### Which biaxial strain in the (001) plane gives SiGe2Sn3N8 (Pm) the band gap we want?

The task is to find the biaxial strain in the (001) plane at which SiGe2Sn3N8 (Pm) has a band gap of 1.526 eV, within 0.005 eV. I use r2SCAN in GPAW 26.7.0 for the calculations. I can only run the calculations at -2, -1, 0, +1 and +2 %, so the answer must be picked from these settings.

My first run, at 0 %, gives 1.483 eV. Since the result is too low and one run shows no direction, I add a run at +2 %. It gives 1.351 eV. By a straight line through the two most recent points, the target lies at about -0.7 %. At -1 %, the closest setting I can use, I get 1.516 eV.

Still not far enough, although the direction is right. The run at -2 % gives 1.528 eV. This meets the target of 1.526 eV within the tolerance, and the search stops. Between the runs, an interpolation puts the exact value of 1.526 eV at about -1.83 %.